## Locating a target band gap among crystals that contain indium

The search covers 11 crystals that contain indium, with a band gap of 1.7 eV, within 0.1 eV, as the aim. One candidate at a time is calculated with PBEsol+D3(BJ) in SIESTA. All structures used here had previously been relaxed with PBE.

The candidates and their known mean atomic mass are these:

| candidate | mean atomic mass (u) |
|---|---|
| Al2GaInN4 (Ama2) | 36.82 |
| InSb (wurtzite) | 118.29 |
| Al3GaIn2N6 (P3m1) | 38.70 |
| AlGa2In3P6 (Cm) | 58.06 |
| Al2GaInO6 (R3) | 33.45 |
| GaInAsP (R3m) | 72.61 |
| GaInO3 (C2/m) | 46.51 |
| Al3InO6 (R3) | 29.18 |
| Ga3InO6 (R3) | 42.00 |
| In3SbAs2 (Imm2) | 102.68 |
| AlGa2In3As6 (Cm) | 80.03 |

For crystals that contain indium, earlier results show that a higher mean atomic mass mostly goes with a smaller band gap, and this guides the choice.

The search starts with AlGa2In3As6, which gives 0.0 eV. This result is too low, so a crystal with a lower mean atomic mass is taken next: Al2GaInN4, with a mean atomic mass of 36.82 u. It gives 2.0 eV. A straight line through the two latest results suggests a mean atomic mass near 43.30 u. The remaining crystal closest to it is Ga3InO6 (42.00 u), with a result of 1.7 eV. With this value inside the tolerance, the search is complete after three runs.